# Finding the biaxial strain in the (0001) plane that gives Nb5MoN6 (P-6m2) a desired mean nearest-neighbour distance

This section seeks the biaxial strain in the (0001) plane at which Nb5MoN6 (P-6m2) attains a mean nearest-neighbour distance of 2.160 Å, to within 0.001 Å, using LDA as implemented in VASP 6.6.1. Calculations are available only at -3, -2, -1 and 0 %, so the answer can be given only in terms of these settings.

The first setting tried is 0 %, which gives 2.169 Å. It is established that stretching a crystal usually moves its atoms apart. As the value found up to this point is too high, the search continued at -2 %, where the calculation gave 2.151 Å. A straight line through the last two runs reaches the target at about -1.0 %. The nearest available setting is -1 %, which gives 2.160 Å. This falls within the tolerance around the target of 2.160 Å, so the search closes after three runs.

For reference, the table that follows lists every run discussed so far, arranged in the sequence in which it was performed.

| strain (%) | mean nearest-neighbour distance (Å) |
|---|---|
| 0 | 2.169 |
| -2 | 2.151 |
| -1 | 2.160 |